## Finding the biaxial strain in the (001) plane that gives AlCo (CsCl type) a target mean nearest-neighbour distance

The task is to find the biaxial strain in the (001) plane that gives AlCo (CsCl type) a mean nearest-neighbour distance of 2.4663 Å, to within 0.0020 Å. The runs use PBE in GPAW. Calculations are available only at the following settings: -2, -1, 0, +1 and +2 %.

The first run, at 0 %, gives 2.4742 Å. So far the result is too high. It is known that stretching a crystal usually moves its atoms apart. The search therefore continues with -1 % and obtains 2.4657 Å. The result is close enough to the target of 2.4663 Å, and the search stops here. Exactly 2.4663 Å would follow at about -0.93 %, interpolated between the runs.